The strain along [010] under uniaxial stress at which the effective hole mass of Si2CO6 (C2) attains 2.934 mₑ, within 0.020 mₑ, was located by means of PBE calculations in GPAW 26.7.0. Runs are available at -2, -1, 0, +1 and +2 % and at no other settings.

At +2 %, the initial run gave a value of 2.612 mₑ. An extreme setting was used for the first run, and its value fell short of the target. The remaining candidates therefore all lay to one side of it. Moving to +1 % gave 2.653 mₑ. As the shift was in the right sense but too small, the search continued to 0 %, where the value was 2.713 mₑ. The change was in the correct direction but insufficient, and we therefore proceeded to -1 %, which yielded 2.807 mₑ. The last two results, joined by a straight line, point to about -2.4 %. A calculation at the nearest available setting, -2 %, gave 2.930 mₑ. The result is within the tolerance, and no further runs were needed. In total the search took five runs.